# A search among crystals of space group P3m1 for a chosen minimum optical phonon frequency

The task is to find, among 13 crystals of space group P3m1, one with a minimum optical phonon frequency of 95.81 cm⁻¹, within 3.00 cm⁻¹. Candidates are calculated one after another with PET-OMAD-S in UPET 0.3.1. The table below gives the bulk modulus for each candidate, taken from earlier calculations.

```
candidate   bulk modulus (GPa)
ZnHgS2                   64.91
ScGa2In3N6              143.43
B3SbAsP                 129.79
HfTiMoN3                253.15
Al2InSb2As               50.06
NbVSi                   152.53
GaBSbP                   87.11
TaWMoAs3                190.00
Cu4SeS3                  88.45
Hf2NbC2N                253.00
V3Al2WC2                177.46
CdSnPbSe3                55.02
Al3Ga3Sb5P               52.34
```

The choice is guided by earlier results for crystals of space group P3m1, in which a higher bulk modulus mostly goes with a higher minimum optical phonon frequency. Al2InSb2As is the first candidate. Its result is 38.92 cm⁻¹. The value is too low. NbVSi, whose bulk modulus is higher at 152.53 GPa, comes next and gives 192.34 cm⁻¹. We next take Cu4SeS3, whose bulk modulus of 88.45 GPa is closest to the linear estimate of 88.06 GPa from the last two results. It gives 42.57 cm⁻¹. From a straight line through the two most recent results, the target corresponds to a bulk modulus of about 111.23 GPa. The closest remaining crystal is B3SbAsP (129.79 GPa), with a result of 96.10 cm⁻¹. This crystal meets the target within the tolerance, and no further candidates need to be checked.